Screening crystals that contain gallium by minimum direct gap

Among 10 crystals that contain gallium, I looked for one with a minimum direct gap of 0.93 eV, within 0.10 eV, calculating the minimum direct gap with SCAN in GPAW 26.7.0 for one candidate at a time.

The known values of mean atomic mass for the candidates are these:

| candidate | mean atomic mass (u) |
|---|---|
| GaInN2 (P3m1) | 53.1 |
| Ga2AsP (P-4m2) | 61.3 |
| GaInAsP (Pmm2) | 72.6 |
| AlGaIn2N4 (P3m1) | 47.8 |
| NaGaS2 (I-42d) | 39.2 |
| LiGaS2 (R-3m) | 35.2 |
| GaBAsP (Pmm2) | 46.6 |
| GaBN2 (P3m1) | 27.1 |
| AlGa2InAs4 (P-4m2) | 72.6 |
| AlGa4As5 (I-4) | 68.0 |

Among crystals that contain gallium, a higher mean atomic mass has mostly gone together with a smaller minimum direct gap in earlier results, and this guided the search.

The search began with LiGaS2, which gave 1.96 eV. That is too high, so I took a crystal with a higher mean atomic mass next: AlGaIn2N4, with a mean atomic mass of 47.8 u. It gave 0.97 eV. This is the crystal I was looking for, so the search ends here.